Using VASP at the PBE level, we search for the biaxial strain in the (001) plane at which the volume per atom of AuPdSn8 (C222) equals 26.169 Å³ within 0.060 Å³. Runs could be performed exclusively at -2, -1, 0, +1 and +2 %, and no intermediate settings were considered.

A first calculation is made at 0 %, giving 25.598 Å³. The value obtained so far is too low. Since stretching a crystal usually gives it more volume, the next run used +2 %, which gave 26.144 Å³. The value thus meets the target of 26.169 Å³ within the stated tolerance, and the search ends here after two runs.